On the dependence of the volume per atom of NiGe (Pnma) on pressure

At which pressure does the volume per atom of NiGe (Pnma) reach 12.62 Å³, within 0.03 Å³? Calculations with PET-OMAD-S in UPET 0.3.1 are used to answer this. Calculations are available at 0, 3, 6 and 9 GPa and at no other settings.

We begin at 0 GPa, where the calculation yields 13.10 Å³. So far the result is too high. It is known that pressure lowers the volume per atom, and this points the search toward 6 GPa. The value there is 12.62 Å³. Here the result agrees with the target of 12.62 Å³ to within the tolerance, and the search closes after two runs.